Question: at which share of Cl replaced by I does the lattice parameter a of LiCl (rock salt) reach 5.34 Å, within 0.04 Å? Calculations with PET-OMAD-S in UPET 0.3.1 are used to answer it. Only the following settings can be checked: 0, 25, 50, 75 and 100 %.

First, at 75 %: 5.75 Å.
Too high. With only one point the direction is unclear, so 25 % was tried next, giving 5.35 Å.
The result meets the target (5.34 Å) within tolerance. Search complete.